At which biaxial strain in the (010) plane does the density of CdHg2Te3 (Imm2) come to 7.299 g/cm³, within 0.020 g/cm³? I used PBEsol calculations in VASP to find out. Only the settings -3, -2, -1 and 0 % are open to calculation here.

My first run was at 0 %, and the result is 7.195 g/cm³. The current value is too low. From physics, stretching a crystal usually lowers its density. The next setting is therefore -2 %, and there the value is 7.348 g/cm³. A straight line through the last two runs reaches the target at about -1.4 %. The nearest setting available is -1 %, which gives 7.271 g/cm³. No available setting meets the target. The results for the neighbouring settings -2 % and -1 % enclose 7.299 g/cm³, yet both fall outside the tolerance. I list -1 % as the closest, with 7.271 g/cm³, and linear interpolation between the two gives about -1.4 %.